# Searching crystals that contain selenium for a target mean nearest-neighbour distance

Using LDA in VASP, we work through 8 crystals that contain selenium, one at a time, in search of a mean nearest-neighbour distance of 2.54 Å within 0.02 Å. The table below lists the known mean atomic mass of every candidate.

```
candidate   structure  mean atomic mass (u)
Ti2SeS           Pmm2                 51.69
SnPb2TeSe2     I4/mmm                136.44
WTeSe           P-6m2                130.14
CdSe         wurtzite                 95.69
Al4TeSe2S         R3m                 53.19
Hf2TeSe3         P3m1                120.25
Cd4Te3Se         R-3m                113.93
Mg3CdSe3S         R3m                 56.79
```

For crystals that contain selenium, earlier results link a higher mean atomic mass to a mostly larger mean nearest-neighbour distance, and the search relies on this link.

For the first candidate, Hf2TeSe3, the calculation yields 2.69 Å. The result is too high. A lower mean atomic mass points to CdSe, with 95.69 u, and the calculation gives 2.61 Å. To bring the result down, we take a crystal with a lower mean atomic mass, namely Mg3CdSe3S at 56.79 u. Its result is 2.49 Å. After three runs, the search ends without a match. The results so far and the rule that guides the search place the wanted crystal at a mean atomic mass between 56.79 u and 95.69 u, yet none of the untried candidates falls in this range. The closest result is that of Mg3CdSe3S, at 2.49 Å.